Task: find the pressure at which the maximum zone-centre phonon frequency without LO shift of SiGe5 (I-4m2) reaches 400.63 cm⁻¹, within 1.00 cm⁻¹. Calculations use PBEsol in GPAW 26.7.0. We can run at 0, 1.5, 3 and 4.5 GPa and at no other setting.

At 0 GPa, the first calculation gives 392.58 cm⁻¹. Too low on the first run, which used an end setting. The remaining settings all lie on one side. Next: 1.5 GPa. Result: 400.51 cm⁻¹. The target was 400.63 cm⁻¹. This result is within the tolerance, so the search stops.